The band gap of ZnS (zinc blende) depends on the biaxial strain in the (111) plane. The aim is a value of 2.03 eV, within 0.01 eV. The runs use PBEsol in Elk 10.4.9. These calculations start from structures relaxed with r2SCAN. Calculations are available only at -0.5, 0, +0.5 and +1 %.

The starting point is 0 %. There the value is 2.01 eV.

The target is higher than this. To learn which way to go, a second run is made at -0.5 %. It yields 2.03 eV. The target of 2.03 eV is reached within the tolerance. The search ends after two runs.